# Finding the shear strain between [100] and [001] that gives ZrO2 (Pbcn) a target mean nearest-neighbour distance

Here the goal is a mean nearest-neighbour distance of 2.0831 Å for ZrO2 (Pbcn), to within 0.0005 Å, by adjusting the shear strain between [100] and [001]. I did the calculations with rigid-ion Morse in LAMMPS. My runs are limited to 0, +2.25, +4.5 and +6.75 %, with nothing in between.

I started at +6.75 % and got 2.0778 Å. A run at one limit of the range gave a value that is too low. The search can only move inward from there. Next comes +2.25 %, with a result of 2.0880 Å.

A straight line through the last two runs reaches the target at about +4.4 %. The nearest setting I can use is +4.5 %, which gives 2.0831 Å. Since this is within the tolerance, I ended the search here.

Here are all the runs I just described, in the order I made them:

```json
[
  {"strain (%)": 6.75, "mean nearest-neighbour distance (Å)": 2.0778},
  {"strain (%)": 2.25, "mean nearest-neighbour distance (Å)": 2.0880},
  {"strain (%)": 4.5, "mean nearest-neighbour distance (Å)": 2.0831}
]
```